Among 13 crystals that contain silicon, we looked for a band gap of 1.864 eV, within 0.200 eV. The band gap was computed with WC in PySCF for one candidate at a time. Before these calculations, the structures were relaxed with r2SCAN. For each candidate, the table gives the known mean atomic mass.

| candidate | mean atomic mass (u) |
|---|---|
| HfSiO4 (I4_1/amd) | 45 |
| HfSi5N8 (Pm) | 31 |
| Si3Ge (Cmcm) | 39 |
| SiGe (I2_12_12_1) | 50 |
| Si3GeSnPb3 (Cm) | 112 |
| Si5GeSnPb (Cm) | 67 |
| Sr2SiGeO6 (P4/mmm) | 37 |
| Si5GeN8 (Pm) | 23 |
| WSi2 (P6_222) | 80 |
| Si7Sn (P3m1) | 39 |
| SiSn (I2_12_12_1) | 73 |
| BaSi2 (CdI2 type) | 64 |
| Si3GeO8 (Cmmm) | 24 |

Among crystals that contain silicon, a higher mean atomic mass mostly goes with a smaller band gap, according to earlier results. This trend guided the search.

BaSi2 was calculated first. It gives 0.000 eV.

To raise the result, we chose Sr2SiGeO6, whose mean atomic mass is lower (37 u). This gives 1.031 eV.

The result falls short of the target. Si3GeO8, with its lower mean atomic mass of 24 u, gives 3.894 eV.

A straight line through the last two results puts the target at a mean atomic mass of about 33 u. Of the remaining candidates, HfSi5N8 comes nearest (31 u). It gives 2.851 eV.

The search ended without a match. From the results so far and the search rule, the wanted crystal should have a mean atomic mass between 31 u and 37 u. None of the untried candidates lies in this range. The closest result was that of Sr2SiGeO6, with 1.031 eV.